Using LDA in the unnamed code, we calculate the magnetocrystalline anisotropy energy of 9 crystals that contain iron one at a time until one comes to 0.005 meV/atom, within 0.001 meV/atom. Earlier calculations provide the orbital moment of the most magnetic element of every candidate. We collect them in the following table.

| candidate | orbital moment of the most magnetic element (μB) |
|---|---|
| FeCu3S4 (P-43m) | 0.0021 |
| FeCu3Se2S2 (P-42m) | 0.0344 |
| ZnFe2Co4Si (P4/nmm) | 0.0526 |
| AlFe3 (Fm-3m) | 0.0378 |
| Al3Fe5 (Cmmm) | 0.0237 |
| ZnFeCo2 (Heusler) | 0.0494 |
| FeCu3Se4 (P-43m) | 0.0654 |
| Mn4FeCo3 (P4/mmm) | 0.0171 |
| AlFe7 (I4/mmm) | 0.0374 |

Among crystals that contain iron, a higher orbital moment of the most magnetic element has mostly gone together with a higher magnetocrystalline anisotropy energy in earlier results. This helps us decide which candidate to try.

For the first candidate, Mn4FeCo3, the calculation gives -0.008 meV/atom. Too low, so we move to a higher orbital moment of the most magnetic element and try ZnFe2Co4Si (0.0526 μB). Its result is 0.005 meV/atom. This is the crystal we were looking for, and the search ends here.